# Searching crystals that contain indium for a given bulk modulus

Which of these 11 crystals that contain indium has a bulk modulus of 194.7 GPa, within 4.0 GPa? The bulk modulus is calculated with PET-OMAD-S in UPET 0.3.1, one candidate at a time.

For each candidate, the volume per atom is known from earlier calculations:

| candidate | volume per atom (Å³) |
|---|---|
| In7Cu2Ag2Au (P2) | 20.0 |
| NbIn3N4 (Pm-3m) | 12.2 |
| In4SbAs3 (I-42m) | 29.7 |
| AlIn3SbAs3 (Pmm2) | 28.3 |
| AlIn3As4 (P-4m2) | 26.8 |
| Al3InHg2Se8 (C2) | 25.9 |
| AlInCu2Se4 (I-4) | 22.7 |
| In4Se3 (R-3m) | 25.3 |
| In2CoAg3O6 (C2/m) | 13.2 |
| Ga2In2Sb3P (P-42m) | 29.1 |
| In5Sb4P (R3m) | 32.6 |

Among crystals that contain indium, a larger volume per atom has mostly gone with a lower bulk modulus in earlier results. That is a useful guide for picking the next candidate.

First up is AlIn3SbAs3, with a result of 53.2 GPa. To bring the value up, a crystal with a smaller volume per atom is needed. NbIn3N4, with a volume per atom of 12.2 Å³, gives 192.2 GPa. This is the crystal that was being looked for, so the search ends here.